The question is which of 8 crystals that contain tin reaches a formation energy of -0.5670 eV/atom, within 0.0900 eV/atom. We answer it by calculating one candidate after the other with PW91 in SIESTA. The volume per atom of each candidate is known from earlier calculations and is listed below.

| candidate | volume per atom (Å³) |
|---|---|
| Sc9InSn2B3 (P-3m1) | 20.23 |
| Si9Sn (I-4m2) | 22.09 |
| SiGeSn2 (Pmm2) | 29.31 |
| Ge3SnO8 (C2) | 15.09 |
| Cu3Pd3Sn2 (R-3m) | 15.60 |
| KScSn2O6 (Pmm2) | 14.11 |
| Sn2Te3Se (Pm) | 33.12 |
| Sr2TiSnO6 (Pmm2) | 13.26 |

Earlier results for crystals that contain tin show that those with a larger volume per atom mostly have a higher formation energy. We use this to guide the choice. First we calculate Ge3SnO8 and find -1.4676 eV/atom. Too low, then, and so the next candidate should have a larger volume per atom. We take Si9Sn (22.09 Å³) and find 0.0619 eV/atom. A straight line through the last two results puts the target at a volume per atom of about 19.21 Å³. Among the crystals left, Sc9InSn2B3 comes nearest, with 20.23 Å³, and it gives -0.5907 eV/atom. The search is finished, since this crystal comes close enough to -0.5670 eV/atom. It took three runs.